### Finding the pressure that gives SrHfO3 (cubic perovskite) the wanted volume per atom

The aim is to locate the pressure for which SrHfO3 (cubic perovskite) has a volume per atom of 13.998 Å³, accurate to 0.030 Å³, and VASP 6.6.1 calculations at the PBE level serve this purpose. Calculations are available only at 0, 2, 4 and 8 GPa, so the answer has to be drawn from these settings.

At 8 GPa, the initial calculation yields 13.560 Å³. The result so far was too low, and since pressure lowers the volume per atom, the next run used 4 GPa, which gave 13.850 Å³.

A straight line through the last two runs reaches the target at about 2.0 GPa, and the nearest available setting, 2 GPa, gives 14.009 Å³. Since this meets the target of 13.998 Å³ within the tolerance, the search ended here, having required three runs in all.